### Finding the strain along [001] under uniaxial stress that gives Ti2V2Si3Ge (Pmm2) a target volume per atom

For Ti2V2Si3Ge (Pmm2), we search for the strain along [001] under uniaxial stress that gives a volume per atom of 14.12 Å³ within 0.01 Å³, using PET-MAD-S 1.6 in UPET. For this question, the data set offers runs at -3, -1.5, 0, +1.5 and +3 % and nowhere else.

The first run, at 0 %, gives 14.24 Å³.

The current value is too high, and stretching a crystal usually gives it more volume. The search therefore continues with -3 %, where it finds 14.12 Å³.

This lies within the tolerance, so the search stops.